Using HSE06 in VASP, we calculate the formation energy of 8 crystals that contain germanium one at a time until we find one that reaches -1.701 eV/atom within 0.030 eV/atom.

Each candidate's mean nearest-neighbour distance is already available from earlier calculations, and the table below sets these values out.

\begin{tabular}{lrr}
\hline
candidate & structure & mean nearest-neighbour distance (Å) \\
\hline
ZnGeSb2 & I-42d & 2.6471 \\
Zn4Ge2SnPbAs8 & C2 & 2.4748 \\
MgGeN2 & I-42d & 1.9174 \\
Zn2GeO4 & I-42d & 1.8180 \\
MgGeP2 & I-42d & 2.3800 \\
TaIrGe & half-Heusler & 2.5852 \\
MgGeSb2 & I-42d & 2.6919 \\
MgGeAs2 & I-42d & 2.4801 \\
\hline
\end{tabular}

For crystals that contain germanium, earlier results suggest that the mean nearest-neighbour distance and the formation energy tend to rise together: a larger mean nearest-neighbour distance mostly comes with a higher formation energy. This helps us choose among the candidates.

Beginning with MgGeN2, we find a formation energy of -0.657 eV/atom.

Since the result is too high, Zn2GeO4 comes next. Its mean nearest-neighbour distance of 1.8180 Å is smaller. The calculation gives -1.686 eV/atom.

Since this is within the tolerance of the target, this crystal is the one we were looking for.